**Finding the strain along the line at right angles to a shortest lattice vector under uniaxial stress that gives ZrSnS4 (single layer) a chosen band gap**

Our question is at what strain along the line at right angles to a shortest lattice vector under uniaxial stress the band gap of ZrSnS4 (single layer) reaches 1.181 eV, allowing a tolerance of 0.005 eV. To answer it, we run calculations with HSE06 in VASP 6.6.1. The geometry of each crystal was taken from a previous relaxation, which used PBE as its method. Only -1, 0, +1 and +2 % are available as settings for the runs, and any answer must be chosen from among them.

To get started, we calculate at +2 % and obtain 1.075 eV.

Since the first run sat at the edge of the available settings and its value was too low, all remaining candidates lie on one side. Of these, +1 % comes next, and it gives 1.105 eV.

Using a straight line through the last two points, we estimate that the target lies at about −1.5 %. The run at −1 %, the nearest available setting, yields 1.179 eV.

The result lies within the tolerance, which means the search is finished. Reaching 1.181 eV took three runs.

The following table sums up each run discussed so far, starting with the earliest.

| strain (%) | band gap (eV) |
|---|---|
| 2 | 1.075 |
| 1 | 1.105 |
| −1 | 1.179 |